Goal: find, among 11 crystals that contain bismuth, a crystal whose formation energy is −2.621 eV/atom give or take 0.100 eV/atom. Method: MACE-MPA-0, code: MACE 0.3.16, one crystal per run. The table below lists the volume per atom of each candidate, taken from earlier calculations.

```json
[
  {"candidate": "Ga3Bi2P (I-4m2)", "volume per atom (Å³)": 28.37},
  {"candidate": "BaSrBi2O6 (Cm)", "volume per atom (Å³)": 16.69},
  {"candidate": "ScGaBi2O6 (R3)", "volume per atom (Å³)": 13.48},
  {"candidate": "NaRu2BiO6 (R3)", "volume per atom (Å³)": 12.06},
  {"candidate": "Sr2NbBiTe6 (P-3m1)", "volume per atom (Å³)": 37.31},
  {"candidate": "LiHf2BiO6 (Fm-3m)", "volume per atom (Å³)": 13.78},
  {"candidate": "Ba2TaBiO6 (Amm2)", "volume per atom (Å³)": 17.34},
  {"candidate": "BiO2 (P4_2/mnm)", "volume per atom (Å³)": 15.90},
  {"candidate": "RbBi2 (cubic Laves)", "volume per atom (Å³)": 38.12},
  {"candidate": "Mg4PbBi2P2 (P4/mmm)", "volume per atom (Å³)": 28.67},
  {"candidate": "Bi6Sb2AsPCl2O8 (P1)", "volume per atom (Å³)": 20.37}
]
```

To pick candidates we lean on earlier results for crystals that contain bismuth: those with a larger volume per atom mostly have a higher formation energy.

The first candidate is Sr2NbBiTe6. Its formation energy comes out as −0.646 eV/atom. To bring the value down we choose a smaller volume per atom: Ba2TaBiO6 has 17.34 Å³ and gives −2.609 eV/atom. That is close enough to −2.621 eV/atom, and this crystal is the one we were after.